Using VASP 6.6.1 with PBEsol, I searched for the biaxial strain in the (11-20) plane at which the in-plane stress of ZnCd2Se3 (P3m1) comes to -0.6 GPa, within 0.1 GPa. Calculations were possible at -1.5, -0.75, +0.75 and +1.5 %, and at no other settings.

The first calculation, at +0.75 %, gives 0.6 GPa.

More stretching needs more tensile stress. Given that the value is too high, -0.75 % is the sensible next setting, and it gives -0.6 GPa. That meets the target of -0.6 GPa within the tolerance. The search is finished.